At which share of Ge replaced by Sn does SiGe3O8 (C2) have a mean nearest-neighbour distance of 1.73 Å, within 0.01 Å? We answer this question with PBE calculations in VASP 6.6.1. The calculations are possible at 0, 33.3, 66.7 and 100 % and at no other setting.

The first run, at 0 %, gives 1.71 Å. I start at one end of the range, and the result falls short. This leaves settings on one side only. With 66.7 %, the value becomes 1.75 Å. A linear estimate from the last two points puts the target at about 33 %. The closest setting available is 33.3 %, and it yields 1.73 Å. Since the value is within the tolerance, the search ends.

The following table summarises each run of this search in the order it takes place.

```
share replaced (%)  mean nearest-neighbour distance (Å)
0                                                  1.71
66.7                                               1.75
33.3                                               1.73
```